## Search among crystals that contain selenium for a target density of states at the Fermi level

Which of 10 crystals that contain selenium has a density of states at the Fermi level of 0.69 states/eV per atom, within 0.03 states/eV per atom? The density of states at the Fermi level is calculated one candidate at a time with LDA in the unnamed code.

The volume per atom of each candidate is known from earlier calculations:

| candidate | structure | volume per atom (Å³) |
|---|---|---|
| GaInTeSe2 | R3m | 23.89 |
| ScGaTeSe2 | R3m | 22.89 |
| Ta2Te3Se | P3m1 | 23.72 |
| Ta2SeO3 | P3m1 | 13.81 |
| TiVPb2Se6 | Pmm2 | 24.65 |
| CoSb6Se2 | P-62m | 23.07 |
| GaAsTeSe2 | R3m | 22.54 |
| Ta2SeS3 | P3m1 | 18.49 |
| GaBiTeSe2 | R3m | 25.05 |
| NbPtSe2S2 | P2/m | 19.91 |

The choice is guided by earlier results for crystals that contain selenium. In these, the density of states at the Fermi level is mostly lower where the volume per atom is larger.

The search begins with GaInTeSe2. The calculated density of states at the Fermi level is 0.29 states/eV per atom.

To bring the value up, a crystal with a smaller volume per atom is chosen. This is NbPtSe2S2 (19.91 Å³), which gives 0.71 states/eV per atom.

This crystal is the one that was looked for.